Finding the thickness of a film with (110) faces at which AlAs (zinc blende) has a desired band gap

The aim was to find the thickness of a film with (110) faces at which AlAs (zinc blende) attained a band gap of 1.219 eV within 0.050 eV. Calculations were performed with TPSS in VASP 6.6.1. Only the settings 4, 8, 12.1 and 16.1 Å were available for the calculations.

We started at 12.1 Å and obtained 1.073 eV. The result fell short of the target. Since one run could not indicate the direction, a further run followed at 16.1 Å, which gave 1.060 eV.

The previous step moved away from the target. A run on the opposite side, at 4 Å, yielded 2.083 eV. The target lay between the results at 4 Å and 12.1 Å, so the next run was made at 8 Å, between them. It gave 1.215 eV. This value fell within the tolerance, so the search was concluded after four runs.